Tuning the lattice parameter a of InSb (zinc blende) by share of In replaced by Ga

Calculations with HSE06 in the unnamed plane-wave code are used to find the share of In replaced by Ga at which the lattice parameter a of InSb (zinc blende) comes to 6.127 Å, to within 0.020 Å. Calculations are available only at 0, 37.5, 62.5, 87.5 and 100 %.

At 37.5 %, the starting point, the calculation gives 6.385 Å. This is above the target. As a single run does not show which direction to take, a second run is made at 0 %. It gives 6.543 Å. A straight line through the two most recent results suggests the target near 99 %. The closest available setting is at 100 %, and there the value is 6.140 Å. This lies within the tolerance, and no further runs are required.

For reference, all runs are collected in the table below in chronological order.

| share replaced (%) | a (Å) |
|---|---|
| 37.5 | 6.385 |
| 0 | 6.543 |
| 100 | 6.140 |